# Search among indium-doped crystals for a target change in volume per atom

This entry searches 11 indium-doped crystals for one with a change in volume per atom of 1.3 %, within 0.1 %. Candidates are calculated one by one with PET-OMat-S in UPET.

The distance to the site's neighbours of each candidate is known from earlier calculations. The table lists them.

| candidate | crystal structure | defect | mean distance to neighbours (Å) |
|---|---|---|---|
| Mg2CdHgTe4 | P3m1 | In-doped, cell of 32 atoms | 2.876 |
| ScAlGa2O6 | R3 | In-doped, cell of 40 atoms | 2.166 |
| BAs | zinc blende | In-doped, cell of 54 atoms | 2.422 |
| Ag | fcc | In-doped, cell of 27 atoms | 2.962 |
| TiIrO4 | Cmmm | In-doped, cell of 24 atoms | 2.146 |
| Cu2GeS3 | Imm2 | In-doped, cell of 30 atoms | 2.501 |
| ScSnSe2I | I-4m2 | In-doped, cell of 25 atoms | 3.126 |
| Mg2ZnCdTe4 | P3m1 | In-doped, cell of 32 atoms | 2.947 |
| AlAgTe2 | I-42d | In-doped, cell of 40 atoms | 2.837 |
| Mg3CdO4 | Amm2 | In-doped, cell of 32 atoms | 2.104 |
| NaAgSn | P6_3/mmc | In-doped, cell of 36 atoms | 3.185 |

For indium-doped crystals, earlier results indicate that the change in volume per atom is mostly smaller where the distance to the site's neighbours is larger. The search uses this to decide which candidate to try. The first candidate is In-doped TiIrO4. Its change in volume per atom is 2.3 %. Above the target. A larger distance to the site's neighbours is needed, so In-doped Cu2GeS3 comes next, with 2.501 Å. Its result is 1.3 %. That matches 1.3 %. Search done after two runs.